The target is a lattice parameter a of 2.852 Å for AlBN2 (P-6m2), to within 0.001 Å. Runs with PET-MAD-S 1.6+D3(BJ) in UPET at different values of the pressure are used to locate it. Only the settings 0, 1.5, 3 and 4.5 GPa were available for the runs.

At 0 GPa, the starting point, the result is 2.862 Å. With the value too high, the choice of the next setting follows from the fact that pressure usually shortens the lattice parameters. Accordingly, 3 GPa is tried next, and it yields 2.851 Å. The result is close enough to the target of 2.852 Å, and the search stops after two runs. An interpolation between the calculated points places the exact value of 2.852 Å near 2.73 GPa.